## A target electron affinity among films with (110) faces

The task was to identify, among 12 films with (110) faces, a crystal with an electron affinity of 4.82 eV ± 0.10 eV. I calculated candidates one by one using HSE06 in VASP 6.6.1. Structural relaxation was done separately, with PBE, before these runs.

From earlier calculations I already have the band gap for every candidate, as shown in the following table.

| candidate | crystal structure | film | band gap (eV) |
|---|---|---|---|
| InAs(110) | zinc blende | 6.5 Å | 1.109 |
| CaSe(110) | rock salt | 4.2 Å | 3.322 |
| CdSe(110) | zinc blende | 13.1 Å | 1.997 |
| SiO2(110) | rutile | 15.0 Å | 5.556 |
| AlN(110) | zinc blende | 4.7 Å | 2.761 |
| InN(110) | zinc blende | 10.7 Å | 1.009 |
| In2Ge2O7(110) | C2/m | 5.3 Å | 3.204 |
| Al2PN(110) | – | 8 Å, N at the surface | 1.387 |
| Ba2S3(110) | I4_1md | 8.6 Å | 3.107 |
| SiGe(110) | zinc blende | 5.9 Å, H-capped | 2.295 |
| BAs(110) | zinc blende | 10.2 Å | 1.190 |
| K6BrCl5(110) | P2/m | 11.8 Å | 4.498 |

To choose among the candidates, I rely on earlier results for films with (110) faces, which show that those with a larger band gap mostly have a smaller electron affinity.

My first calculation was for Ba2S3(110). It gave 1.63 eV. The result is below the target. Next came InN(110), with a smaller band gap of 1.009 eV, which gave 4.82 eV. This crystal is the one I was looking for.